We wish to know the biaxial strain in the (0001) plane at which the strain normal to the plane of NiSe (NiAs type) comes to 2.076 %, give or take 0.200 %. Calculations with PBEsol, carried out in GPAW 26.7.0, will settle the question. Only the settings -2, -1, +1 and +2 % can be computed. Intermediate values are not available.

We begin at +2 % and obtain -1.893 %. As the current value is too low and a crystal that is stretched in a plane usually gets thinner across it, the search moves to +1 %. This gives -0.977 %. A straight line through the last two runs reaches the target at about -2.3 %. The nearest available setting is -2 %, which gives 2.176 %. This lies within the tolerance, so we are finished after three runs.